Pressure needed for a chosen lattice parameter c in NbPb2BiO6 (Pmm2)

We looked for the pressure at which the lattice parameter c of NbPb2BiO6 (Pmm2) comes to 5.1747 Å, allowing a tolerance of 0.0200 Å. Each run used r2SCAN+rVV10 in VASP. Bear in mind that we can only look at 0, 2, 4 and 6 GPa, since those are the settings for which runs can be done here.

The search begins at 0 GPa, which gives 5.3250 Å. The value so far is too high. Since pressure usually shortens the lattice parameters, the next setting to try is 4 GPa, which gives 5.0478 Å. A straight line through the last two runs reaches the target at about 2.2 GPa. The nearest available setting is 2 GPa, which gives 5.1808 Å. The search is finished: the result lies within the tolerance, reached in three runs.